The question here is at which pressure the lattice parameter c of TaVSiC (R3m) reaches 19.2311 Å, within 0.0200 Å. Calculations with PBE in GPAW are used to answer it. Calculations can be run only at the following settings: 0, 5, 10 and 15 GPa.

The search begins at 0 GPa. The result is 19.4917 Å.

With the result too high, the choice of the next setting follows from the fact that pressure usually shortens the lattice parameters. Running 10 GPa gives 19.2412 Å. That is within the accepted range of the target, so the search finishes here.